**Te8Se (C2): ionisation energy against thickness of a film with (100) faces**

This search varies the thickness of a film with (100) faces for Te8Se (C2). The target is an ionisation energy of 4.76 eV, give or take 0.01 eV. The calculations use PBEsol in VASP 6.6.1. Runs are possible only at 3.7, 7.4, 11.1 and 14.8 Å.

At 11.1 Å, the first run yields 4.79 eV. Too high so far. To find the direction, we try 14.8 Å. The result is 4.75 eV. The target of 4.76 eV is reached at 14.8 Å, where the value is 4.75 eV.